### Finding the biaxial strain in the (0001) plane that gives Cs2O (R-3m) a wanted density

At which biaxial strain in the (0001) plane does the density of Cs2O (R-3m) reach 4.31 g/cm³, within 0.01 g/cm³? This is answered with WC calculations in Quantum ESPRESSO. The available settings are -1, 0, +1 and +2 %. Runs at other values are not possible.

Starting at 0 %, the value comes out as 4.43 g/cm³.

Current value: too high. Because stretching a crystal usually lowers its density, the search moves toward +1 %. Result: 4.32 g/cm³. The result falls within the tolerance. No further runs are needed.